## Finding the biaxial strain in the (10-10) plane that gives Ti2NbVN4 (R3m) a chosen density

For Ti2NbVN4 (R3m), we look for the biaxial strain in the (10-10) plane at which the density comes to 6.527 g/cm³, within 0.020 g/cm³. Each run is a calculation with PBEsol in Quantum ESPRESSO. Calculations are available only at the following settings: -3, -1.5, 0, +1.5 and +3 %.

At −1.5 %, the first calculation gives 6.656 g/cm³. The value so far is too high. Since stretching a crystal usually lowers its density, the next setting should lie on the side this indicates, so we try +1.5 %. It gives 6.417 g/cm³.

A straight line through the last two runs reaches the target at about +0.1 %. The nearest available setting is 0 %, which gives 6.536 g/cm³. That is close enough to 6.527 g/cm³, and the search stops after three runs.

To summarize, the table that follows gives each run in turn, in the order in which they were made.

```
strain (%),density (g/cm³)
-1.5,6.656
1.5,6.417
0,6.536
```